Using HSE06@PBE in GPAW 26.7.0, the band gap is calculated candidate by candidate until one of the 12 crystals of space group Cc comes within 0.2 eV of 5.1 eV. These calculations start from structures that had already been relaxed with PBE. Known values of mean atomic mass for all candidates are listed here.

```
candidate     mean atomic mass (u)
SiGeN2O                      28.95
BiSbTe3                     142.71
YAlGaN3                      37.94
BiSbS3                       85.38
Cs3La3Si2Br4                 99.27
SiCO4                        17.35
Al3As2P                      43.63
Al2GaP3                      36.10
InSbTe3                     123.88
BiPO5                        45.71
GaP3O9                       23.59
BiSbSe3                     113.53
```

Guided by earlier results for crystals of space group Cc, the search assumes that a higher mean atomic mass mostly means a smaller band gap.

The first candidate is Al3As2P, and its band gap comes out as 2.2 eV. Too low. The search turns to SiCO4, whose mean atomic mass of 17.35 u is lower, and finds 8.0 eV. By a linear estimate from the last two results, the target corresponds to a mean atomic mass of about 30.49 u. Among those left, SiGeN2O is nearest with 28.95 u. It gives 5.2 eV. Here the search is complete. This is the crystal that matches 5.1 eV.